Goal: a density of states near the Fermi level of 1.43 states/eV per atom, within 0.04 states/eV per atom, among 11 films with (010) faces that contain vanadium. Method: PBE in GPAW, applied to one candidate after another. The mean nearest-neighbour distance of every candidate is known from earlier calculations. Here they are.

| candidate | crystal structure | film | mean nearest-neighbour distance (Å) |
|---|---|---|---|
| VNi2(010) | Immm | 8.9 Å | 2.495 |
| TaVO4(010) | Cmmm | 13.5 Å | 1.973 |
| Nb5V2Mn3(010) | – | 11 Å, V at the surface | 2.584 |
| TiVSi4(010) | P2_1/m | 7.1 Å | 2.452 |
| NbVP2(010) | Imm2 | 8.2 Å | 2.416 |
| Nb3V2Cr(010) | – | 14 Å, Cr at the surface | 2.622 |
| TiVCo2Si2(010) | P2_1/m | 7.3 Å | 2.329 |
| TiVO4(010) | Cmmm | 9.9 Å | 1.897 |
| NbV(010) | – | 14 Å, V at the surface | 2.654 |
| TaVSe4(010) | Cmmm | 8.9 Å | 2.475 |
| TiNb3V2(010) | – | 14 Å, Ti at the surface | 2.670 |

The trend holds within films with (010) faces that contain vanadium. Earlier results link a larger mean nearest-neighbour distance to a higher density of states near the Fermi level in most cases. So the mean nearest-neighbour distance guides the choice. We calculate TiVO4(010) first. Its density of states near the Fermi level is 0.35 states/eV per atom. The result is too low. Nb5V2Mn3(010) has a larger mean nearest-neighbour distance, namely 2.584 Å. It comes out at 1.11 states/eV per atom. We are below the target. We pick a crystal with a larger mean nearest-neighbour distance. That is TiNb3V2(010), with 2.670 Å, and it gives 1.55 states/eV per atom. The linear estimate from the last two results is a mean nearest-neighbour distance of about 2.647 Å. Among the remaining candidates, NbV(010) is nearest, with 2.654 Å. The result is 1.46 states/eV per atom. This is the crystal we were looking for. Its result matches the target, 1.43 states/eV per atom.